We have 9 crystals of space group I4/m. We look for one with a density of states near the Fermi level of 0.53 states/eV per atom, within 0.01 states/eV per atom. Each candidate is calculated separately with PBE, using FLEUR. Structure relaxation was done earlier, with PBEsol. Each candidate comes with a known mean atomic mass, shown in the table.

```
candidate	mean atomic mass (u)
Sr2NbRuO6	47
Sr2TiRuO6	42
RuSnPb2O6	73
ZrRuPb2O6	70
Nb5Te4	108
Li4NbO4	21
Sr2ZrRuO6	46
Sr2HfRuO6	55
Sr2RuSnO6	49
```

Earlier results for crystals of space group I4/m show that those with a higher mean atomic mass mostly have a higher density of states near the Fermi level. We use this to choose the next candidate.

The search begins with Sr2NbRuO6, which gives 0.33 states/eV per atom. We are too low. A crystal with a higher mean atomic mass should help. RuSnPb2O6 has 73 u and gives 0.45 states/eV per atom. The result lies below the target. So we turn to Nb5Te4, which has a higher mean atomic mass of 108 u. Its value is 0.59 states/eV per atom. After three runs, the search ends without a match for 0.53 states/eV per atom. The mean atomic mass we need lies between 73 u and 108 u. This follows from the results and the rule that guided the search. No untried candidate lies in that window. The closest value we found was 0.59 states/eV per atom, for Nb5Te4.